Calculations at the PBE level in VASP 6.6.1 are used here to find at which pressure the lattice parameter c of Zr2HfCN2 (P3m1) equals 7.9425 Å, within 0.0040 Å. Runs are possible only at the following settings: 0, 2, 4, 6 and 8 GPa.

A first run at 0 GPa comes out at 7.9838 Å.

Our value at this stage is too high, and pressure usually shortens the lattice parameters. The next setting is therefore 4 GPa, with a result of 7.9412 Å.

Here the result falls within the tolerance around the target 7.9425 Å, and the search ends.

Between the runs, an interpolation puts exactly 7.9425 Å at about 3.88 GPa.